Among 13 crystals that contain germanium, a crystal with a density of 4.0 g/cm³ ± 0.4 g/cm³ is sought. Candidates are calculated one by one with PBE in SIESTA 5.4.2. For all candidates the mean atomic mass is available in advance, as listed below.

| candidate | structure | mean atomic mass (u) |
|---|---|---|
| Cd2GeSnO6 | R3 | 51.22 |
| BaNi2GePb | I4mm | 106.91 |
| Ge4SeS7 | R3m | 49.49 |
| NiPt5SiGe3 | Amm2 | 128.01 |
| ZrHf4GeO12 | I222 | 59.43 |
| Zr3Cu4Ge2 | P-62m | 74.79 |
| MnCoNiGe | F-43m | 61.30 |
| Ir2SiGe | P2_1/m | 121.29 |
| Ge3TeSeS | Cm | 76.09 |
| GeSn2C | R3m | 80.52 |
| NiPd2PtSi2Ge2 | Pm | 83.51 |
| AlGeAsSe | P4/mmm | 63.38 |
| Si6GePb3 | R3m | 86.27 |

The selection uses a trend seen in earlier results for crystals that contain germanium: a higher mean atomic mass mostly comes with a higher density.

BaNi2GePb is taken first. Result: 7.8 g/cm³. Since the result exceeds the target, the search turns to Zr3Cu4Ge2, whose mean atomic mass is lower, at 74.79 u. Its result is 7.7 g/cm³. The value is above the target. The next candidate, Cd2GeSnO6, has a lower mean atomic mass (51.22 u) and gives 7.1 g/cm³. Too high. Moving to a lower mean atomic mass, Ge4SeS7 (49.49 u) is calculated next and gives 3.9 g/cm³. With 3.9 g/cm³, Ge4SeS7 lies within the tolerance. The search ends after four runs.